This search looks for the pressure that gives LaLuMgO4 (I4mm) a density of 7.868 g/cm³, within 0.030 g/cm³. All runs use MACE-MPA-0 in MACE. Runs can only be done at the following settings: 0, 3, 6, 9 and 12 GPa.

Starting at 0 GPa, we get 7.495 g/cm³.

Running 3 GPa next gives 7.660 g/cm³. The choice of side comes from the fact that pressure raises the density, and the value before it was too low.

Drawing a straight line through the last two results puts the target near 6.8 GPa. We run the closest setting, 6 GPa, and get 7.812 g/cm³.

The step helped but did not get us there, so we push on to 9 GPa, which gives 7.954 g/cm³.

This search finishes without a setting inside the tolerance. The closest result is 7.812 g/cm³, from 6 GPa. The target of 7.868 g/cm³ falls between the results of the neighbouring settings 6 GPa and 9 GPa, and a straight-line estimate places it near 7.2 GPa.

Every run from the steps above, in order:

```
pressure (GPa),density (g/cm³)
0,7.495
3,7.660
6,7.812
9,7.954
```